Task: among 11 crystals of space group Pm, find one with a band gap of 4.55 eV to within 0.20 eV. Candidates are calculated one after another with HSE06 in VASP. Structures come from an earlier relaxation with r2SCAN. Known mean atomic mass values for the candidates:

```
candidate    mean atomic mass (u)
Al3GaSb2As2                    68
ZrHfGe2O8                      45
GaIn2BSb4                     100
Al2Ga2SbAs3                    67
ZrHfSi2O8                      38
Si5SnN8                        27
TaNbAs2                       106
AlGa4In3Sb8                   102
ZrHfSn2O8                      53
TaNbP2                         84
Ti3SiO8                        25
```

Earlier work on crystals of space group Pm suggests a rule of thumb: where the mean atomic mass is higher, the band gap is mostly smaller. We follow it here.

We started with TaNbAs2. Its band gap comes out at 0.00 eV. Below target. Next is ZrHfSn2O8, with a lower mean atomic mass (53 u). Result: 4.56 eV. So this crystal is the one the search was after. Done after two runs.